This section determines the thickness of a film with (110) faces at which the mean nearest-neighbour distance of CdS (zinc blende) reaches 2.544 Å, within 0.001 Å. The question is answered by calculations with PBE in SIESTA. Only the settings 6.3, 10.5, 14.6 and 18.8 Å are accessible to calculation.

An initial calculation at 10.5 Å yields 2.530 Å. As the value is too low and the direction of change is not yet known, a second run at 18.8 Å is performed, with a result of 2.544 Å. The target is thereby reached within the tolerance, and the search closes after two runs.